**Band gap among crystals that contain indium**

This entry seeks, among 12 crystals that contain indium, one with a band gap of 0.810 eV, within 0.100 eV. The band gap is calculated for one candidate at a time with mBJ in VASP 6.6.1. All structures were first relaxed with PBE.

For every candidate the mean atomic mass is already available:

```
candidate         mean atomic mass (u)
InAlN2 (R-3m)                    42.45
GaIn3As4 (P-43m)                 89.23
GaIn2N3 (P3m1)                   56.90
GaInCdO4 (R3m)                   51.56
AlInCdO4 (R3m)                   45.46
GaInSb2 (P3m1)                  107.02
Y2GaInO6 (P-6m2)                 45.83
InTlCu2Se4 (I-4)                 95.27
AlGa3In4N8 (Pm)                  50.47
In4As3P (I-42m)                  89.38
Al2InBN4 (Pm)                    29.45
GaInAs2 (P-4m2)                  83.60
```

Earlier results for crystals that contain indium show that those with a higher mean atomic mass mostly have a smaller band gap. This guides the choice among the candidates.

1. GaInSb2 comes first. Its band gap is 0.000 eV.
2. Since the result falls short of the target, In4As3P follows, its mean atomic mass being lower at 89.38 u. The result is 0.588 eV.
3. The last two points, taken on a straight line, suggest a mean atomic mass of about 82.72 u. The best remaining match is GaInAs2, with 83.60 u, and its result is 0.574 eV.
4. Contrary to the rule of thumb, GaInAs2 lands further from the target. Other factors besides mean atomic mass play a part. With the result too low, GaIn2N3 is chosen for its lower mean atomic mass of 56.90 u. It returns 0.871 eV.

With this result, the crystal sought has been found, and the search stops after four runs.